**Pressure needed to reach a target density in Ti3VSi4 (Pm)**

For Ti3VSi4 (Pm), the question is which pressure gives a density of 4.91 g/cm³, within 0.03 g/cm³. Calculations with PET-OMat-S, run in UPET 0.3.1, are used to answer it. Calculations are available only at the following settings: 0, 5, 10, 15 and 20 GPa.

A first calculation at 0 GPa yields 4.40 g/cm³.

Because pressure raises the density, a result that is too low tells us which side to search on. The next run uses 5 GPa and gives 4.55 g/cm³.

A linear estimate from the last two results puts the target near 17.0 GPa. We run the closest available setting, 15 GPa, and obtain 4.79 g/cm³.

Drawing a straight line through the last two points gives about 20.0 GPa for the target. The nearest setting we can use is 20 GPa. It gives 4.91 g/cm³.

Since this lies within the tolerance, the search is finished.